At which strain along [010] under uniaxial stress does the minimum direct gap of MgSiAs2O8 (Amm2) reach 2.17 eV, within 0.01 eV? Runs with LDA in Quantum ESPRESSO 7.5 answer this. The calculations start from structures already relaxed with r2SCAN. The available settings are -2, -1, 0, +1 and +2 %. No other setting can be run.

At 0 %, the first calculation gives 2.31 eV. That lies above the target. To find the direction, a second run is made at +2 %, and it gives 2.17 eV. This is within the tolerance. The search is complete after two runs.